## Matching a prescribed effective electron mass within a set of crystals of three elements

Among 12 crystals of three elements, the aim is to find one with an effective electron mass of 0.198 mₑ, within 0.010 mₑ, calculating one candidate at a time with vdW-DF-cx in VASP 6.6.1. Before these calculations, all structures were relaxed with PBEsol.

From earlier calculations, the band gap is available for every candidate. These values appear in the table that follows.

\begin{tabular}{lrr}
\hline
candidate & structure & band gap (eV) \\
\hline
K5CuSb2 & R-3m & 1.0 \\
GaAlN2 & R3m & 2.7 \\
ZrGeO4 & P4/nbm & 3.6 \\
Mg4AsI5 & P-62m & 1.2 \\
Zn5HgS6 & P3m1 & 1.0 \\
Li4NF & I4\_1/a & 2.3 \\
ZnSiN2 & R3m & 0.7 \\
Mg4AsCl5 & P-62m & 2.6 \\
Al2GaN3 & Immm & 2.7 \\
Sc2GaN3 & Immm & 0.8 \\
GeSnO4 & Pnc2 & 1.4 \\
GaAlAs2 & R3m & 0.8 \\
\hline
\end{tabular}

Within crystals of three elements, earlier results show that the effective electron mass is mostly larger where the band gap is larger. This tendency guides the selection.

Starting with Mg4AsCl5, the calculation gives 0.311 mₑ. With the value too high, Li4NF follows, having a smaller band gap of 2.3 eV. It gives 0.493 mₑ. Against the rule of thumb, Li4NF lands further from the target, which shows that band gap alone does not decide the outcome. The search goes on. With the value too high, Mg4AsI5 follows, having a smaller band gap of 1.2 eV. It gives 0.225 mₑ. Since the value is too high, a crystal with a smaller band gap is chosen next. This is K5CuSb2, with 1.0 eV, and it gives 0.201 mₑ. This crystal is therefore the one that was sought.